Finding the pressure at which Ca3SbN (Pm-3m) attains a target isotopically pure lattice thermal conductivity at 300 K

Calculations with Quantum ESPRESSO at the PBEsol level were used to find the pressure for which the isotopically pure lattice thermal conductivity at 300 K of Ca3SbN (Pm-3m) lies within 0.10 W/(m K) of 6.40 W/(m K). Only a fixed set of settings could be run, namely 0, 1.5, 3 and 4.5 GPa.

The starting point was 3 GPa, where the value came out as 7.85 W/(m K). The result lay above the target, and with only one run the direction was unclear. A run at 4.5 GPa gave 8.40 W/(m K). The last two runs, joined by a straight line, point to about -1.0 GPa. I therefore calculated at 0 GPa and obtained 6.46 W/(m K). This falls within the tolerance, and the search was complete.